Calculations with r2SCAN in VASP determine at which strain along [1-100] under uniaxial stress the density of NbIr6Mo (P-6m2) reaches 18.956 g/cm³ within 0.020 g/cm³. Computations were restricted to 0, +0.8, +1.6 and +2.4 %.

The calculation at 0 % comes first and gives 19.000 g/cm³. +1.6 % is chosen next because the value is too high and stretching a crystal usually lowers its density. It gives 18.837 g/cm³. A linear estimate from the last two runs puts the target at about +0.43 %. The nearest setting available is +0.8 %, which gives 18.919 g/cm³. Between the neighbouring settings 0 % and +0.8 % the result passes the target of 18.956 g/cm³, yet neither run is within tolerance. The nearest result is 18.919 g/cm³, from +0.8 %. Interpolating linearly gives about +0.43 % for the target.

The runs described above are summarized in the following table, in order of execution.

| strain (%) | density (g/cm³) |
|---|---|
| 0 | 19.000 |
| 1.6 | 18.837 |
| 0.8 | 18.919 |